**Finding the strain along [1-100] under uniaxial stress that gives Al4AsP3 (R3m) the right mean nearest-neighbour distance**

To settle which strain along [1-100] under uniaxial stress yields a mean nearest-neighbour distance of 2.387 Å for Al4AsP3 (R3m), within 0.001 Å, a series of PBE calculations was run in CP2K 2026.2. Runs are available at -3, -2, -1 and 0 % and at no other settings.

To begin with, a run at 0 % gives 2.395 Å.

It is known that stretching a crystal usually moves its atoms apart. Since the value found so far is too high, the search shifts accordingly to -2 %, where the result is 2.387 Å.

The result sits close enough to the target to count as a hit, and the search finishes after two runs.